Finding the share of As replaced by Bi that gives LiMgAs (half-Heusler) its wanted longitudinal speed of sound

This search targets a longitudinal speed of sound of 5.00 km/s, within 0.10 km/s, for LiMgAs (half-Heusler). The variable is the share of As replaced by Bi, and PBEsol calculations in SIESTA supply each value. Only the settings 0, 25, 50, 75 and 100 % enter the calculations, so the answer must come from among them.

The search starts at 50 %, where the result is 4.32 km/s. This is too low, and a single run does not show which way to go, so a second run follows at 25 %. It gives 4.94 km/s. With this result inside the tolerance, the search concludes.